I looked for one of 13 chlorine-doped crystals with a substitution energy of 3.265 eV within 0.200 eV, calculating the candidates one by one with PBEsol in Quantum ESPRESSO 7.5.

Earlier calculations already give us the distance to the site's neighbours for every candidate, listed here:

```
candidate    crystal structure                                                              defect  mean distance to neighbours (Å)
Zn3Hg3Se2S4               P3m1                                          Cl-doped, cell of 36 atoms                           2.8576
Cd2HgSe3                 I-4m2                                          Cl-doped, cell of 30 atoms                           2.7919
Sr2ZrTiO6                 I4/m                                          Cl-doped, cell of 40 atoms                           2.3948
MnS                       R-3m                                          Cl-doped, cell of 28 atoms                           2.7368
SnO2                  P4_2/mnm                                          Cl-doped, cell of 24 atoms                           2.4712
InCuO2                    R-3m                                          Cl-doped, cell of 28 atoms                           2.0236
NaCrS2                    R-3m  Cl-doped, −3% biaxial strain in the (0001) plane, cell of 28 atoms                           2.5063
HfWN2                    P-6m2                                          Cl-doped, cell of 36 atoms                           2.4922
W3MoO12                   Amm2                                          Cl-doped, cell of 32 atoms                           2.2916
ZrHf3C3N                   R3m                                          Cl-doped, cell of 32 atoms                           2.4815
Ca3PbO                   Pm-3m                                          Cl-doped, cell of 35 atoms                           2.6502
BaIr2B2                 I4/mmm                                          Cl-doped, cell of 25 atoms                           2.7159
WC                     WC type                                          Cl-doped, cell of 36 atoms                           2.3029
```

For chlorine-doped crystals, previous results suggest that where the distance to the site's neighbours is larger, the substitution energy is mostly lower. I let that guide the search. The search began with Cl-doped Zn3Hg3Se2S4, giving −0.149 eV. Since the result is below the target, I picked Cl-doped Sr2ZrTiO6, whose distance to the site's neighbours is smaller, at 2.3948 Å. It came out at 3.808 eV. A linear estimate from the last two points suggests a distance to the site's neighbours of roughly 2.4583 Å. The closest remaining candidate is Cl-doped SnO2 at 2.4712 Å, which gave 3.231 eV. This crystal fits the target, so no further candidates needed checking.